# Finding the share of Br replaced by Cl that gives LiBr (rock salt) a chosen mean nearest-neighbour distance

This section looks for the share of Br replaced by Cl that gives LiBr (rock salt) a mean nearest-neighbour distance of 2.627 Å, allowing a tolerance of 0.009 Å. The calculations were carried out with PBEsol in VASP. It should be said that runs could only be carried out at 0, 25, 50, 75 and 100 %, and no intermediate settings were considered.

The first run, at 75 %, gives 2.580 Å. Since this is too low and a single run gives no direction, a second run followed at 25 %, giving 2.666 Å. A straight line through the last two runs reaches the target at about 48 %. The nearest available setting is 50 %, which gives 2.621 Å. The run at 50 % gives 2.621 Å, close enough to 2.627 Å, and the search stopped here after three runs.